Screening films with (11-20) faces for a chosen ionisation energy

In this example we search 13 films with (11-20) faces for an ionisation energy of 5.03 eV, allowing 0.03 eV, and we calculate the ionisation energy of one candidate at a time with PBE in CP2K. All crystal structures had first been relaxed with PBEsol, and the calculations were then carried out on those structures.

From earlier calculations we already know the band gap of each candidate, as listed in the following table.

| candidate | crystal structure | film | band gap (eV) |
|---|---|---|---|
| AlGaIn2O6(11-20) | R-3 | 5.3 Å | 1.6 |
| Al2AsP(11-20) | R3m | 7.9 Å | 1.3 |
| YScAl2N4(11-20) | R-3m | 7.8 Å | 0.8 |
| SrPbF4(11-20) | R-3m | 6.2 Å | 4.4 |
| GaInSbP(11-20) | R3m | 4.2 Å | 1.4 |
| Ge2TeSe(11-20) | R3m | 6.1 Å | 0.5 |
| ZnGeAs2(11-20) | R3m | 8.0 Å | 0.2 |
| MgSnAs2(11-20) | R3m | 8.6 Å | 0.6 |
| Cd2AsBr(11-20) | P3m1 | 6.2 Å | 0.4 |
| GeSn3C2(11-20) | P3m1 | 3.8 Å | 0.6 |
| GaAlSb2(11-20) | P3m1 | 4.3 Å | 1.4 |
| In3AsP2(11-20) | P3m1 | 8.4 Å | 1.2 |
| GaAlP2(11-20) | R3m | 11.6 Å | 1.2 |

For films with (11-20) faces, earlier results suggest that the band gap and the ionisation energy tend to rise together: a larger band gap mostly comes with a higher ionisation energy. This helps us choose among the candidates.

The first candidate is SrPbF4(11-20), and the calculation gives an ionisation energy of 5.64 eV. Since the result is too high, AlGaIn2O6(11-20) comes next. Its band gap of 1.6 eV is smaller. The calculation gives 6.41 eV. Against the rule of thumb, the result for AlGaIn2O6(11-20) moved away from the target, so the band gap alone does not settle the matter. We proceed with the next step. As the last result is too high, we pick ZnGeAs2(11-20), whose band gap of 0.2 eV is smaller, and find 4.86 eV. If we draw a straight line through the last two results, the target falls at a band gap of roughly 0.4 eV. The closest remaining candidate is Cd2AsBr(11-20), at 0.4 eV, which yields 5.06 eV. That falls within the tolerance, so the search ends here with this crystal after four runs.